Calculations with r2SCAN, performed in the unnamed code, were used to establish at which pressure the mean nearest-neighbour distance of ZrHfGa2P4F2 (Imm2) came to 2.255 Å within a tolerance of 0.010 Å. The calculations were restricted to 0, 2, 4, 6 and 8 GPa, and no other settings were available.

The initial setting was 0 GPa, for which 2.334 Å was obtained.

The current value was too high, and because pressure usually brings the atoms closer together, the search turned to the side this implied. At 2 GPa the result was 2.316 Å.

The last two results, joined by a straight line, pointed to roughly 8.8 GPa. Since 8 GPa was the nearest available setting, the run was made there, giving 2.228 Å.

From a linear estimate based on the last two runs, the target was expected at about 6.2 GPa. The next run, at 6 GPa, gave 2.284 Å.

The target of 2.255 Å lay between the results for the neighbouring settings 6 GPa and 8 GPa, but neither came within the tolerance. The closer of the two was 8 GPa, with 2.228 Å. A straight-line interpolation between the two results placed the target at about 7.0 GPa.